Calculations with PBE in GPAW 26.7.0 are used to track down the biaxial strain in the (001) plane at which the in-plane stress of Si5C3 (P-43m) comes to -9.724 GPa, allowing a margin of 0.900 GPa. Because runs can only be performed at -3, -1.5, +1.5 and +3 %, the question comes down to choosing among these settings.

At -1.5 %, the opening run comes out at -4.740 GPa. So far the result is too high. Physics offers a guide here: more stretching needs more tensile stress. Following that hint, the next run uses -3 % and yields -10.004 GPa.

This is within the tolerance of the target value, so no further runs are needed. Between the runs, the value would hit exactly -9.724 GPa at about -2.92 %.